### Finding a crystal with a set surface energy among films with (101) faces that contain silicon

Which of 8 films with (101) faces that contain silicon has a surface energy of 1.28 J/m², to within 0.05 J/m²? We calculate the surface energy with PET-OMAD-S in UPET, one candidate at a time.

Below is the mean nearest-neighbour distance of each candidate, taken from earlier calculations.

```
candidate     crystal structure    film  mean nearest-neighbour distance (Å)
TiV4Si3(101)             I4/mcm  10.6 Å                                 2.45
NiRuSi4(101)             P4/mmm   9.5 Å                                 2.33
CoIrSi4(101)             P4/mmm   6.4 Å                                 2.29
CoNiSi4(101)             P4/mmm   9.3 Å                                 2.28
Nb4CoSi(101)             P4/mcc   3.9 Å                                 2.48
WSi2(101)                I4/mmm  11.9 Å                                 2.55
Hf2Si(101)               I4/mcm  10.0 Å                                 2.69
Ta2Si(101)               I4/mcm   5.8 Å                                 2.55
```

Among films with (101) faces that contain silicon, a larger mean nearest-neighbour distance has mostly gone together with a higher surface energy in earlier results, and this guides our choice.

The search opens with TiV4Si3(101). Its surface energy is 2.32 J/m².

This is too high, so we turn to a crystal with a smaller mean nearest-neighbour distance: CoIrSi4(101), whose mean nearest-neighbour distance is 2.29 Å. It gives 1.31 J/m².

This is the crystal we were looking for, and the search ends here after two runs.